### Adjusting the biaxial strain in the (0001) plane to obtain a chosen density for GaInAs2 (R-3m)

This study searches for the biaxial strain in the (0001) plane that brings the density of GaInAs2 (R-3m) to 6.423 g/cm³, to within 0.006 g/cm³, using PBE calculations in VASP. Only the settings -1.6, -0.8, 0, +0.8 and +1.6 % were available for the runs.

Starting from 0 %, the first result is 6.409 g/cm³. At this point the result is too low. It is known that stretching a crystal usually lowers its density. This points the search toward −1.6 %, where the value is 6.476 g/cm³. As the target lies between the results for −1.6 % and 0 %, we choose −0.8 %, in between, and obtain 6.440 g/cm³. Both neighbouring settings, −0.8 % and 0 %, miss the tolerance, although the target of 6.423 g/cm³ lies between their results. The search therefore reports 0 % as the closest, with 6.409 g/cm³. Interpolating linearly between the two results gives an estimate of about −0.36 %.